Among 10 films that contain gallium, the aim was to find one whose electron affinity is 4.944 eV, give or take 0.050 eV. Each candidate was calculated in turn with rSCAN, using VASP. The crystal structures themselves come from an earlier relaxation with PBE. The table below gives the band gap for each candidate, taken from earlier calculations.

```
candidate        crystal structure    film  band gap (eV)
AlGaPN(11-20)                 P3m1   7.1 Å            1.4
GaInBiAs(11-20)                R3m   8.9 Å            0.7
AlGa2P2N(010)                   Cm   7.3 Å            2.0
GaP(0001)                     R-3m   6.4 Å            2.0
Al3Ga2As5(100)               I-4m2   6.1 Å            0.6
Ga3In2As5(100)                Imm2   8.4 Å            1.2
AgGaS2(110)                  I-42d   8.2 Å            1.9
GaAlN2(11-20)                  R3m   7.9 Å            2.2
GaAl3N4(11-20)                P3m1   7.9 Å            2.7
GaSb(110)              zinc blende  13.2 Å            0.6
```

Past results for films that contain gallium show the band gap and electron affinity moving in opposite directions for the most part, with a larger band gap generally meaning a smaller electron affinity. That shaped the order of the search.

Ga3In2As5(100) was calculated first and gave an electron affinity of 4.002 eV. Being below the target, this pointed towards a smaller band gap, so I took Al3Ga2As5(100) next, with a band gap of 0.6 eV, and got 4.967 eV. This crystal fits the target, so no further candidates needed checking.